We determine the biaxial strain in its plane at which the ionisation energy of ZrHf3Se8 (single layer) reaches 5.694 eV within 0.010 eV, using PBE calculations in Quantum ESPRESSO 7.5. Calculations are available only at the following settings: 0, +0.75, +1.5 and +2.25 %.

At 0 %, the initial calculation yields 5.623 eV. An extreme setting was tried first. Its result was too low, which leaves only the settings on one side of it. Of these, +1.5 % is run next and gives 5.760 eV. The linear estimate is +0.78 %. The nearest setting, +0.75 %, is calculated next and gives 5.694 eV. As this is within tolerance of the target value, no further runs are needed.